### The biaxial strain in the (0001) plane at which LuAlO3 (R3m) reaches a target volume per atom

We look for the biaxial strain in the (0001) plane at which the volume per atom of LuAlO3 (R3m) reaches 11.68 Å³ within 0.02 Å³, and answer this with PBE calculations in VASP. Calculations are possible at -3, -2, -1 and 0 % and at no intermediate or further settings.

A first calculation at −2 % gives 11.43 Å³.

So far the result is too low, and stretching a crystal usually gives it more volume. The search therefore continues with −1 % and obtains 11.55 Å³.

A straight line through the two latest results crosses the target near +0.1 %. We therefore calculate at 0 %, the nearest setting, and get 11.67 Å³.

With this value inside the tolerance, no further run is needed.